### A screen of crystals that contain indium by band gap

Here the question is which of 14 crystals that contain indium gives a band gap of 3.20 eV. A deviation of 0.10 eV is allowed. The band gap is calculated candidate by candidate, using LDA in GPAW 26.7.0. The crystal structures were relaxed beforehand with PBEsol. Each candidate comes with a known mean atomic mass. The values are listed here.

```
candidate,structure,mean atomic mass (u)
In3Au,C2/m,135.36
MgIn2O4,Imma,45.42
Al3InP4,P-43m,39.96
AlGaIn2AsP3,Cm,61.77
ScInSiGeO7,P1,33.86
GaInHgSe4,Aem2,100.15
ScIn3B3,R3m,60.26
GaIn5Sb3P3,Pm,91.84
VInO4,I4_1/amd,38.29
Al2GaIn2As5,C2,72.79
Sc3InO6,Cm,34.57
ScInO3,R3c,41.55
Cs2InAgCl6,Fm-3m,70.12
ScGaIn2N4,Cm,50.04
```

The choice is guided by earlier results. In crystals that contain indium, the mean atomic mass and the band gap mostly move in opposite directions. A higher mean atomic mass points to a smaller band gap.

In3Au is calculated first. The result is 0.00 eV. That is too low. So the next crystal should have a lower mean atomic mass. The choice is AlGaIn2AsP3, with a mean atomic mass of 61.77 u. It gives 0.89 eV. The value falls short. So the search moves to a lower mean atomic mass. Next is ScInSiGeO7, with 33.86 u. It yields 3.26 eV. The value lies within the tolerance. The crystal we wanted has been found.